We look for the biaxial strain in the (100) plane that gives CsPbBr2Cl (P4/mmm) an in-plane stress of 0.908 GPa, within 0.100 GPa. Each run is a PBEsol calculation in VASP. The available settings are -1.6, -0.8, +0.8 and +1.6 %. No other values can be used.

At −0.8 %, the first run gives −0.508 GPa. So far the result is too low. We use a known fact here: more stretching needs more tensile stress. This points to +0.8 %, which gives 0.458 GPa.

A straight line through the last two runs reaches the target at about +1.55 %. The nearest available setting is +1.6 %. It gives 0.871 GPa. This is within the tolerance, so the search ends.